Objective: find the biaxial strain in the (001) plane at which the maximum zone-centre phonon frequency without LO shift of KLaTi2O6 (P4/mmm) reaches 709 cm⁻¹ within 3 cm⁻¹. Each run is a PBEsol calculation in VASP. Runs are available only at the following settings: -2.4, -1.2, 0, +1.2 and +2.4 %.

The first run is made at 0 % and gives 737 cm⁻¹. Since the value exceeds the target and a single point gives no slope, a run at -2.4 % follows. Result: 709 cm⁻¹. This meets the target within the tolerance, which concludes the search.